For InAs (zinc blende), the thickness of a film with (110) faces required to bring the band gap to 0.622 eV, within 0.050 eV, was established by a series of revPBE calculations with SIESTA. All calculations were performed on geometries previously relaxed with PBEsol. The search is limited to the values 4.3, 8.6, 12.9 and 17.2 Å, at which calculations can be performed.

The search was started at 8.6 Å, where 1.083 eV was found. As the result exceeded the target and one run does not indicate the direction, a second calculation was performed at 12.9 Å, yielding 0.792 eV.

A further step in the same direction was taken to 17.2 Å, because the previous one had fallen short. This gave 0.629 eV. This is within the tolerance, and the search was therefore ended.